Which of these 13 films that contain aluminium has a band gap of 2.27 eV, within 0.10 eV? We calculate the band gap for one candidate at a time, using r2SCAN in VASP.

From earlier calculations we already know the mean nearest-neighbour distance of each candidate. Here they are:

```
candidate        crystal structure                     film  mean nearest-neighbour distance (Å)
AlN(10-10)                P6_3/mmc                   17.2 Å                               1.8892
Al5GaSb6(010)                   Cm                   13.2 Å                               2.6624
Al3As2P(100)                 I-4m2                    8.0 Å                               2.3832
Al2SbAs(11-20)                 R3m                   10.5 Å                               2.4964
AlMoB(001)                    Cmcm                    6.2 Å                               2.1568
AlGaSbAs(11-20)               P3m1                    4.2 Å                               2.4488
Al3SbAs2(110)                    –  12 Å, Sb at the surface                               2.4633
Ti3Al2Ga(100)                 C2/m                   12.6 Å                               2.7674
ScAlN2(11-20)                 P3m1                    6.7 Å                               1.8866
MgAl2Cu(001)                  Cmcm                    7.0 Å                               2.4713
AlGaS3(010)                     Cc                    6.4 Å                               2.2328
Al4AsP3(010)                    Cm                    7.9 Å                               2.3400
NaAlSi(100)                 P4/nmm                    6.2 Å                               2.7008
```

Earlier results tell us something useful about films that contain aluminium: when the mean nearest-neighbour distance is larger, the band gap is mostly smaller. This guides which candidate we pick.

The first candidate is Al2SbAs(11-20), which gives 0.83 eV. We are below the target, which points to a smaller mean nearest-neighbour distance. The next candidate is AlMoB(001), with a mean nearest-neighbour distance of 2.1568 Å, and it gives 0.00 eV. AlMoB(001) moved us away from the target, which the rule of thumb did not predict. This shows that the mean nearest-neighbour distance is only part of the story. We continue the search. Since the result is too low, the next candidate should have a smaller mean nearest-neighbour distance. We take ScAlN2(11-20) (1.8866 Å) and get 2.62 eV. A linear estimate based on the last two results points to a mean nearest-neighbour distance of about 1.9227 Å. We pick AlN(10-10), whose mean nearest-neighbour distance of 1.8892 Å is nearest among the remaining crystals, and get 2.33 eV. We have found our crystal, so the search is finished.